### Finding the biaxial strain in the (001) plane that gives SiGeSn2 (P-4m2) a target strain normal to the plane

Runs with PBE+D3 in GPAW are used to find the biaxial strain in the (001) plane at which the strain normal to the plane of SiGeSn2 (P-4m2) equals -0.508 % within 0.090 %. Calculations are available only at the following settings: -1, -0.5, +0.5 and +1 %.

At -1 %, the result is 0.872 %. So far the result is too high. It is known that a crystal that is stretched in a plane usually gets thinner across it. The search therefore continues with -0.5 % and obtains 0.454 %.

A straight line through the last two runs reaches the target at about +0.65 %. The nearest available setting is +0.5 %, which gives -0.471 %. That falls within the tolerance, which ends the search. It took three runs in total.